Using SevenNet-l3i5 in SevenNet, we calculate the surface energy of 14 films with (100) faces that contain phosphorus one at a time until we find one at 1.919 J/m², within 0.060 J/m². Previous calculations supply the mean nearest-neighbour distance of each candidate. They are summarised in the following table.

<table>
<tr><th>candidate</th><th>crystal structure</th><th>film</th><th>mean nearest-neighbour distance (Å)</th></tr>
<tr><td>CoP(100)</td><td>Pnma</td><td>5.0 Å</td><td>2.213</td></tr>
<tr><td>Cd2SiSnP4(100)</td><td>I-4</td><td>14.4 Å</td><td>2.372</td></tr>
<tr><td>AlGa2P3(100)</td><td>I-4m2</td><td>5.8 Å</td><td>2.354</td></tr>
<tr><td>ZrNiP2(100)</td><td>P4/nmm</td><td>3.6 Å</td><td>2.343</td></tr>
<tr><td>In3AsP2(100)</td><td>I-4m2</td><td>6.4 Å</td><td>2.586</td></tr>
<tr><td>AlGa4P5(100)</td><td>Imm2</td><td>3.9 Å</td><td>2.313</td></tr>
<tr><td>Ga3AsP2(100)</td><td>I-4m2</td><td>7.8 Å</td><td>2.365</td></tr>
<tr><td>AlGa2As2P(100)</td><td>Imm2</td><td>8.0 Å</td><td>2.386</td></tr>
<tr><td>Ga2SbP(100)</td><td>Pmn2_1</td><td>4.1 Å</td><td>2.384</td></tr>
<tr><td>MnP(100)</td><td>Pnma</td><td>7.7 Å</td><td>2.248</td></tr>
<tr><td>Na5SrCaP3(100)</td><td>I-4m2</td><td>5.0 Å</td><td>2.848</td></tr>
<tr><td>LiCu2P2(100)</td><td>I4/mmm</td><td>3.9 Å</td><td>2.276</td></tr>
<tr><td>MoP2(100)</td><td>C2/m</td><td>3.7 Å</td><td>2.361</td></tr>
<tr><td>In5As4P(100)</td><td>I-4m2</td><td>6.5 Å</td><td>2.645</td></tr>
</table>

Among films with (100) faces that contain phosphorus, a larger mean nearest-neighbour distance has mostly gone together with a lower surface energy in earlier results. That trend helps decide which candidate to try next. We started with Ga3AsP2(100), which gives 0.647 J/m². The target lies higher, so we went to a crystal with a smaller mean nearest-neighbour distance: CoP(100), at 2.213 Å, which gives 1.916 J/m². The result lies close enough to 1.919 J/m², which makes this crystal the one we wanted. The search ended after two runs.